## Matching a prescribed ionisation energy within films with (11-20) faces

Among 12 films with (11-20) faces, one with an ionisation energy of 6.62 eV within 0.10 eV is sought. Candidates are calculated one after another using HSE06+D3(BJ) in VASP. The calculations start from structures that had already been relaxed with PBE. From earlier calculations, the candidates have the following values of band gap.

```
candidate           crystal structure    film  band gap (eV)
Al4AsP3(11-20)                    R3m   9.8 Å            1.6
AlInS3(11-20)                     R3c  12.7 Å            2.5
ZnCdTe2(11-20)                    R3m   9.0 Å            2.3
Al2Ga2InAs5(11-20)                R3m   8.2 Å            1.8
Al2GaAsP2(11-20)                 P3m1   5.9 Å            1.1
GdInN2(11-20)                    R-3m   3.5 Å            1.0
Cd2SeS(11-20)                    P3m1   8.6 Å            2.6
InN(11-20)                   wurtzite   7.1 Å            1.3
LiCl(11-20)                  wurtzite   7.9 Å            7.1
Na6BiSb(11-20)                  P-6m2  13.6 Å            0.4
Sr2AgAuBi2(11-20)               P-6m2   4.9 Å            1.1
MgZnO2(11-20)                    P3m1   9.9 Å            3.7
```

In earlier work on films with (11-20) faces, crystals with a larger band gap were mostly found to have a higher ionisation energy. The search uses this tendency to select candidates.

The search begins with Na6BiSb(11-20), whose ionisation energy comes out as 3.78 eV. The value lies below the target. The search therefore moves to MgZnO2(11-20), with a larger band gap of 3.7 eV, and obtains 6.90 eV. By a linear estimate, the target corresponds to a band gap of about 3.4 eV. Cd2SeS(11-20), whose band gap of 2.6 eV is nearest among the remaining candidates, yields 6.59 eV. With its result inside the tolerance, this crystal is the one sought, and no further candidates are examined.